Searching crystals of space group R-3c for a target volume per atom

Our task is to find, among 14 crystals of space group R-3c, a crystal with a volume per atom of 11.68 Å³, within 0.20 Å³. Each candidate is calculated in turn with LDA, using the unnamed plane-wave code. For each candidate the mean atomic mass is already known, as the following table shows.

| candidate | mean atomic mass (u) |
|---|---|
| Ti2O3 | 28.7 |
| ScAlO3 | 24.0 |
| Al2O3 | 20.4 |
| Sr3CdIrO6 | 60.3 |
| Y2O3 | 45.2 |
| Ga2O3 | 37.5 |
| TaAgO3 | 67.4 |
| Sr3MgIrO6 | 52.3 |
| Sc2O3 | 27.6 |
| LiNO3 | 13.8 |
| LuScO3 | 53.6 |
| AgNO3 | 34.0 |
| NaNO3 | 17.0 |
| YScO3 | 36.4 |

Our choice is guided by earlier results for crystals of space group R-3c, in which a higher mean atomic mass mostly went along with a larger volume per atom.

We start with YScO3, whose volume per atom comes out as 13.39 Å³. As the last result is too high, we pick Al2O3, whose mean atomic mass of 20.4 u is lower, and find 8.32 Å³. A linear estimate from the last two results places the target near a mean atomic mass of 31.0 u. Among those left, Ti2O3 comes closest with 28.7 u, and the calculation gives 9.90 Å³. To raise the result, a candidate with a higher mean atomic mass is selected: AgNO3 (34.0 u), giving 11.83 Å³. That falls within the tolerance, so the search ends here with this crystal after four runs.